We look for the biaxial strain in the (001) plane that gives SiGe2SnO8 (Pmmm) a minimum direct gap of 1.542 eV, to within 0.040 eV. Each run is a PBE calculation in VASP. Each run must use one of the listed settings. These are -1.5, -0.75, 0, +0.75 and +1.5 %.

We start at 0 %. The result is 1.357 eV. Below target. To learn which way to move, a second run is made at +0.75 %. It gives 1.175 eV.

The linear estimate from the last two runs is -0.76 %. Nearest to that is -0.75 %, which gives 1.540 eV. It meets the tolerance. In total the search took three runs.